**SiSeS (single layer): solving for the share of Si replaced by Sn that yields a given lattice parameter a**

At what share of Si replaced by Sn does SiSeS (single layer) reach a lattice parameter a of 3.5125 Å, to within 0.0200 Å? To find out, we run PBE calculations in GPAW at several settings. The settings available for a run are 0, 25, 50, 75 and 100 %, and nothing in between.

At 0 %, the first calculation comes out at 3.4092 Å.

With the first run at the end of the range already too low, every remaining candidate lies on one side. The workflow picks 50 % and obtains 3.6113 Å.

From the last two runs, a linear estimate lands at about 26 %. The closest setting we have is 25 %. There the value is 3.5101 Å.

That is close enough to 3.5125 Å, and the search ends after three runs.